# Setting the biaxial strain in the (111) plane so that C (diamond) has the required density

The density of C (diamond) is to be brought to 3.44 g/cm³, within 0.01 g/cm³, by choosing the biaxial strain in the (111) plane. Each run is a PBE calculation in ABINIT 10.8.3. Restrict the search to -1, -0.5, 0, +0.5 and +1 %, since these are the only settings at which runs can be carried out.

We start at -0.5 % and obtain 3.54 g/cm³. The current result is too high. Given that stretching a crystal usually lowers its density, 0 % is the sensible next choice, and it yields 3.51 g/cm³.

A straight line through the last two runs reaches the target at about +1.17 %. The nearest available setting is +1 %, which gives 3.44 g/cm³. This is within the tolerance of the target, so the search ends here.